The question is at which pressure the volume per atom of TaPtSe4 (P2/m) reaches 21.367 Å³, within 0.080 Å³. Calculations with r2SCAN+rVV10 in VASP answer it. Calculations are available only at 0, 1, 2 and 3 GPa.

The first run is at 0 GPa. It gives 22.911 Å³. At this point the value is too high. The relevant fact is that pressure lowers the volume per atom. This points to 1 GPa as the next setting. The run gives 22.263 Å³. Drawing a straight line through the last two results gives about 2.4 GPa for the target. The nearest setting available is 2 GPa. It yields 21.766 Å³. A straight line through the two latest runs suggests about 2.8 GPa. The run is made at 3 GPa, the closest available setting. It gives 21.355 Å³. The result lies within the tolerance. The search took four runs in total.